## A search of films that contain zinc for a given surface energy

Among 10 films that contain zinc, one is to be found whose surface energy equals 1.52 J/m² within a tolerance of 0.04 J/m². The candidates are calculated one after another, with PET-MAD-S 1.6+D3(BJ) in UPET 0.3.1.

The mean nearest-neighbour distance of each candidate is known from earlier calculations and is listed in the table below.

| candidate | crystal structure | film | mean nearest-neighbour distance (Å) |
|---|---|---|---|
| ZnCd2SeS2(11-20) | P3m1 | 8.3 Å | 2.4001 |
| ZnCd4Te4Se(100) | I-4m2 | 6.7 Å | 2.6843 |
| Zn3Se2S(11-20) | P3m1 | 8.0 Å | 2.3335 |
| Li3Zn2SbO6(010) | C2/m | 13.4 Å | 2.0079 |
| Zn2TeSe(11-20) | P3m1 | 6.2 Å | 2.4455 |
| Zn4CdSe5(11-20) | R3m | 8.1 Å | 2.4172 |
| ZnCdSeS(010) | Pmc2_1 | 14.1 Å | 2.4045 |
| Zn2CdS3(100) | I-4m2 | 5.9 Å | 2.3213 |
| ZnS(11-20) | P6_3mc | 9.5 Å | 2.2772 |
| ZnSiN2(11-20) | P3m1 | 6.1 Å | 1.7429 |

Among films that contain zinc, a larger mean nearest-neighbour distance has mostly been found to go with a lower surface energy. The choice of candidates is guided accordingly. The first candidate chosen is ZnCd4Te4Se(100). Its surface energy is calculated as 0.45 J/m². The value lies below the target. A candidate with a smaller mean nearest-neighbour distance is therefore needed, and Li3Zn2SbO6(010), with 2.0079 Å, is calculated, giving 1.40 J/m². This is too low, so a crystal with a smaller mean nearest-neighbour distance is taken next: ZnSiN2(11-20), whose mean nearest-neighbour distance is 1.7429 Å. It gives 1.50 J/m². This crystal is therefore the one sought, and the search is ended.